At what strain along [111] under uniaxial stress does the minimum optical phonon frequency of CoSi2 (fluorite) come to 334 cm⁻¹, within 1 cm⁻¹? I answered this with LDA calculations in CP2K. In practice, runs were possible at the following settings and no others: -1.2, 0, +1.2 and +2.4 %.

Starting at +2.4 % gives a value of 325 cm⁻¹. The first run used the setting at one end of the available range, and the value it gave was too low. This meant that only the settings on one side of it were left to try, so the next run used +1.2 %, which gave 334 cm⁻¹. This lies close enough to the target of 334 cm⁻¹, and the search was therefore stopped after two runs.